Calculations with PBE in Quantum ESPRESSO were used to find the share of P replaced by Sb at which the volume per atom of BP (zinc blende) came to 13.9 Å³, to within 0.3 Å³. Runs were available for 0, 25, 50, 75 and 100 %, and only for these.

The first run, at 75 %, gave 16.5 Å³. Too high so far. The direction could not be told from one run, so a run at 25 % was added, which gave 13.2 Å³. With the target between the values at 25 % and 75 %, the setting 50 % was chosen from between them. It gave 14.8 Å³. The closest result was 13.2 Å³, obtained with 25 %. No setting fell within the tolerance: the neighbouring settings 25 % and 50 % gave results on either side of 13.9 Å³, and a straight line between them reached it at about 36 %.